This section determines which pressure brings the volume per atom of Ca2SbPO6 (Fm-3m) to 11.790 Å³ within 0.040 Å³, using MACE-MPA-0 in MACE. Calculations are available only at 0, 4, 8 and 12 GPa.

The first run, at 0 GPa, gives 12.371 Å³. So far the value is too high. It is known that pressure lowers the volume per atom. The next run accordingly used 4 GPa and obtained 12.047 Å³. A straight line through the previous two results crosses the target at about 7.2 GPa. Taking the nearest available setting, 8 GPa, yields 11.767 Å³. This lies within the tolerance, and the search ends after three runs.